Which of the crystals that contain indium meets the density requirement

Among 9 crystals that contain indium, the task is to find one with a density of 12.513 g/cm³, within 0.050 g/cm³. The density is calculated with PET-OMat-S in UPET 0.3.1, one candidate at a time. The table below lists the mean atomic mass of each candidate, which is already known.

| candidate | mean atomic mass (u) |
|---|---|
| Al3Ga2InAsP5 (Cm) | 47.1 |
| InAu6Bi5 (R32) | 195.1 |
| AlGaIn2SbAs3 (Pmm2) | 84.1 |
| InCu2BS4 (I-4) | 47.6 |
| Al3In3Sb2AsP3 (Pmm2) | 69.7 |
| Sr3Ca5In2Bi2 (Fmm2) | 92.6 |
| GaIn2Sb2As (Pmn2_1) | 103.0 |
| AlIn2Sb3 (C222_1) | 103.7 |
| Ga2InBSb4 (Pmm2) | 94.0 |

The selection is guided by a trend seen in earlier results for crystals that contain indium: a higher mean atomic mass mostly comes with a higher density.

The search begins with GaIn2Sb2As. Its density is 5.361 g/cm³. Since the value is too low, the next choice is InAu6Bi5, with a higher mean atomic mass of 195.1 u. The result is 12.531 g/cm³. This is the crystal the search was looking for.